# Progress report: searching crystals of space group Cm that contain phosphorus for a chosen Young's modulus

Using PET-OMat-S+D3(BJ) in UPET 0.3.1, we calculate the Young's modulus of 14 crystals of space group Cm that contain phosphorus one at a time until we find one at 100 GPa, within 2 GPa. We start from the mean nearest-neighbour distance of each candidate, which earlier calculations provide:

| candidate | mean nearest-neighbour distance (Å) |
|---|---|
| AlGaIn3AsP4 | 2.427 |
| Al2AsP | 2.384 |
| Ga5As4P | 2.421 |
| Ga2AsP | 2.383 |
| AlInSbP | 2.486 |
| AlGa2SbP2 | 2.401 |
| Al3In3Bi3As2P | 2.538 |
| GaIn4AsP4 | 2.486 |
| Ga5InP6 | 2.367 |
| Ga3SbAsP | 2.439 |
| In2AsP | 2.576 |
| Al3Ga2InP6 | 2.368 |
| Al3In3Bi3AsP2 | 2.520 |
| AlGaInP3 | 2.387 |

Within crystals of space group Cm that contain phosphorus, earlier results link a larger mean nearest-neighbour distance to a lower Young's modulus in most cases. This relation shapes the choice of candidates.

1. The search begins with Al2AsP, with a Young's modulus of 109 GPa.
2. Too high. We therefore moved to a larger mean nearest-neighbour distance and took Ga5As4P, with 2.421 Å. It yields 100 GPa.

With this value inside the tolerance, the search is complete and this crystal is the answer.